Calculations with PBE0, performed in the unnamed plane-wave code, are used to locate the pressure at which GeSn3O8 (I-42m) has a minimum direct gap of 4.0 eV, within 0.1 eV. All structures entered the calculations already relaxed, the relaxation having been done with PBEsol. Calculations are available only at the following settings: 0, 5, 10 and 15 GPa.

A first calculation at 0 GPa yields 3.5 eV. With the extreme setting of the first run giving too low a result, every remaining candidate lay on a single side of it. Of these, 10 GPa was tried next, and the calculation returned 4.0 eV. This meets the target within the tolerance, and two runs were needed in all.